Using VASP with PBE, we search for the biaxial strain in the (0001) plane that gives CsGeBr3 (R3m) a volume per atom of 38.485 Å³, accepting any result within 0.050 Å³ of this value. Only the settings -1, 0, +1 and +2 % are admissible in the runs, which means that the search proceeds over these values alone.

The search opens with a run at 0 %, which gives 38.814 Å³. As the current result is too high and stretching a crystal usually gives it more volume, the search continues on the side this indicates, with -1 %. That run gives 38.502 Å³. The target of 38.485 Å³ is thus met within the tolerance, which concludes the search.